At which biaxial strain in its plane does the mean nearest-neighbour distance of Mo2SeS3 (single layer) reach 2.411 Å, within 0.001 Å? Stillinger-Weber calculations in LAMMPS 22 Jul 2025 answer this. Calculations are available only at the following settings: -1, -0.5, 0, +0.5 and +1 %.

A first run is made at 0 %. It gives 2.404 Å. The result is too low, and because stretching a crystal usually moves its atoms apart, the next setting is +0.5 %. It yields 2.409 Å. The last step fell short of the target, so the search continues to +1 %, which gives 2.415 Å. Neither +0.5 % nor +1 % gives a result within the tolerance, although the target of 2.411 Å lies between their results and no setting exists between them. The closer of the two is +0.5 %, with 2.409 Å. Linear interpolation puts the target near +0.67 %.